For Mn3Cu3Sn2 (Amm2), the share of Cu replaced by Au is adjusted until the Poisson's ratio comes to 0.35, within 0.01. The Poisson's ratio is calculated with MACE-MPA-0 in MACE 0.3.16. Runs are available only at 0, 33.3, 66.7 and 100 %.

The first setting is 33.3 %. It gives 0.32. The value is below the target. The direction is not yet known. A second run at 0 % gives 0.28.

From a straight line through the last two runs, the target lies at about 58 %. At 66.7 %, the nearest setting, the result is 0.36. The target of 0.35 is reached within the tolerance. The search ends here after three runs.